Aim: find the pressure at which ScAlO3 (I4/mcm) has a lattice parameter a of 5.01 Å, within 0.01 Å. Calculations with MACE-MPA-0+D3(BJ) in MACE 0.3.16. Only the following settings are open for runs: 0, 3, 6 and 12 GPa.

The first calculation, at 0 GPa, yields 5.12 Å. The value is too high. Pressure usually shortens the lattice parameters, so the search moves to 3 GPa, which gives 5.09 Å.

Straight-line estimate: 11.0 GPa. Next run at the nearest available setting, 12 GPa. Result 5.01 Å. The target was 5.01 Å, and this result is within tolerance. Done.